This search looks for the strain along [001] under uniaxial stress at which the band gap of ZrO2 (P4_2/nmc) equals 4.016 eV within 0.020 eV. Each run is a PBEsol calculation in Quantum ESPRESSO 7.5. Calculations can be run at -3, -1.5, 0, +1.5 and +3 %, but not at values in between or beyond these.

The run at -3 % comes first and gives 3.659 eV. Run one was made at the extreme setting and fell short of the target. With the remaining settings all on one side, 0 % came next. Its result was 4.003 eV. The search is complete after two runs, as the result falls within the tolerance.